We determine at what biaxial strain in the (110) plane the volume per atom of Cd2SO (P4/mmm) comes to 16.61 Å³ within a tolerance of 0.02 Å³. The calculations are carried out with PBEsol in the unnamed code. Only the settings -1, -0.5, 0, +0.5 and +1 % are admissible in the runs, which means that the search proceeds over these values alone.

The search opens with a run at 0 %, which gives 16.41 Å³.

As the current result is too low and stretching a crystal usually gives it more volume, the search continues on the side this indicates, with +1 %. That run gives 16.60 Å³. This lies within the tolerance around the target of 16.61 Å³, so the search ends here after two runs.